The volume per atom of Mg3H4Se5 (P-3m1) depends on the pressure, and PBE+D3(BJ) runs in GPAW are used to find where it reaches 18.02 Å³, within 0.10 Å³. The workflow accepts 0, 2, 4 and 6 GPa as settings and no others.

A first calculation at 4 GPa gives 16.15 Å³. The result is too low, and because pressure lowers the volume per atom, the search moves to 2 GPa. This run gives 16.89 Å³.

Drawing a straight line through the last two results puts the target near -1.1 GPa. The next run uses 0 GPa and gives 17.97 Å³. That lies within the tolerance, which ends the search.